The task is to find, among 10 crystals of space group Imma, one with a minimum direct gap of 3.743 eV, within 0.200 eV. Candidates are calculated one by one with PBE0@PBE in GPAW 26.7.0. The crystal structures were relaxed beforehand with a different method, PBEsol.

For each candidate the mean atomic mass is available in advance:

| candidate | mean atomic mass (u) |
|---|---|
| PtSnS4 | 73.7 |
| YAlO3 | 32.8 |
| YAlSe3 | 70.6 |
| NaAlH2CO5 | 14.4 |
| Si2GeN4 | 26.4 |
| Si2Ge | 42.9 |
| MgAlGaO4 | 26.4 |
| MgGa2O4 | 32.5 |
| Hf2SiN4 | 63.0 |
| LaAlO3 | 42.8 |

Among crystals of space group Imma, earlier results link the two properties. When the mean atomic mass is higher, the minimum direct gap is mostly smaller. The choice follows this.

For Si2Ge, the first candidate, the calculation gives 2.178 eV. The result is below the target. So the next pick is Si2GeN4, with a lower mean atomic mass of 26.4 u. It gives 3.861 eV. The tolerance is met, so this is the crystal we wanted.